For Ge2Sn2Te3Se (Cm), the uniaxial stress depends on strain along [001] under uniaxial stress. The aim is a value of -0.328 GPa, within 0.050 GPa. The calculations are done with PET-OMat-S in UPET. The settings at which a calculation may be performed are restricted to -1.6, -0.8, +0.8 and +1.6 %.

The search begins at -0.8 %. There the value is -0.232 GPa.

So far the result was too high. It is known that more stretching needs more tensile stress. That pointed to -1.6 % as the next setting. The run gave -0.470 GPa.

Result: no setting fits. The neighbours -1.6 % and -0.8 % straddle the target of -0.328 GPa. Both miss it by more than the tolerance. The closer value is -0.232 GPa, for -0.8 %. A straight line between the two results reaches the target at about -1.12 %.